# Selecting a crystal from crystals that contain vanadium by its formation energy

In this protocol the formation energy of 11 crystals that contain vanadium is calculated one crystal after the other with PBEsol in Quantum ESPRESSO 7.5 until one of them reaches −2.2312 eV/atom within 0.0900 eV/atom.

Already available for every candidate is the mean atomic mass, listed in the following table.

```
candidate     structure  mean atomic mass (u)
V2WC3             P-62c                  53.6
Li2TaVO6            R-3                  34.2
ScV2GaO8            P-1                  28.7
Ta3VO10             P-4                  53.8
NbV2RuO8           Cmmm                  35.3
VTl3Se2S2          Fmm2                 110.8
VS2                Pa-3                  38.4
VRuSb      half-Heusler                  91.3
Ti2TaVSi4          Pmmm                  55.0
VCo2NiSi2        P2_1/m                  47.3
TaVN2              Amm2                  65.0
```

Among crystals that contain vanadium, a higher mean atomic mass has in earlier results mostly gone together with a higher formation energy. The search uses this to decide which candidate to try.

1. The calculation for V2WC3, the first candidate, yields −0.1740 eV/atom.
2. This is too high, so the next candidate should have a lower mean atomic mass. We choose ScV2GaO8, whose mean atomic mass is 28.7 u, and obtain −2.5415 eV/atom.
3. The straight line through the last two results hits the target near 32.0 u in mean atomic mass. Of the crystals left, Li2TaVO6 is nearest, with 34.2 u. It comes out at −2.5156 eV/atom.
4. Because the last result is too low, we move to VS2, whose mean atomic mass of 38.4 u is higher. The calculation yields −0.6885 eV/atom.
5. The result is above the target, so we continue with NbV2RuO8, a candidate with a lower mean atomic mass (35.3 u), and obtain −2.2309 eV/atom.

After five runs, NbV2RuO8 is found to meet the target of −2.2312 eV/atom, with a value of −2.2309 eV/atom.